### Finding the pressure that gives Co3NiSi8 (Pm-3m) the wanted mean nearest-neighbour distance

What we want is the pressure at which Co3NiSi8 (Pm-3m) has a mean nearest-neighbour distance of 2.2644 Å, give or take 0.0030 Å. To find it, we run PBEsol calculations in GPAW. Our options for the calculation are 0, 4, 8, 12 and 16 GPa. Any answer has to be one of these.

Our first run is at 0 GPa, and it returns 2.3067 Å.

With the value too high, and given that pressure usually brings the atoms closer together, the next setting to try is 8 GPa. It gives 2.2775 Å.

If the change were linear, the target would be at about 11.6 GPa. Nearest to that is 12 GPa, and the run there gives 2.2647 Å.

Here the result is inside the tolerance, and the search is done after three runs.